At which pressure does Zr2SiC (Pmmn) reach a lattice parameter c of 7.540 Å, within 0.004 Å? We determine this by PBE calculations with GPAW. In this protocol, the allowed settings are fixed to 0, 1.5, 3 and 4.5 GPa. Intermediate settings cannot be run.

At 0 GPa, the first calculation gives 7.611 Å. Known from physics: pressure usually shortens the lattice parameters. With the current value too high, the search moves to 1.5 GPa and obtains 7.585 Å. From a linear estimate through the two most recent runs, the target should lie at about 4.1 GPa. The next run is at 4.5 GPa, the nearest available setting, and gives 7.538 Å. This lies within the tolerance around the target of 7.540 Å, so the search ends after three runs.